Biaxial strain in the (0001) plane and the mean nearest-neighbour distance of LuNbSe4 (P-6m2)

This section records a search for the biaxial strain in the (0001) plane at which the mean nearest-neighbour distance of LuNbSe4 (P-6m2) equals 2.701 Å to within 0.001 Å. All runs used PBE+D3(BJ) in VASP 6.6.1. I can only run the calculation at the following settings: -1, -0.5, 0, +0.5 and +1 %.

The first run, at -1 %, gives 2.689 Å.

So far the value is too low. Since stretching a crystal usually moves its atoms apart, I moved to 0 %, which gives 2.695 Å.

Taking the last two runs and joining them by a straight line gives about +1.00 % for the target. Running +1 %, the closest available, gives 2.701 Å.

I accepted this value, since it lies within the tolerance, and made no further runs.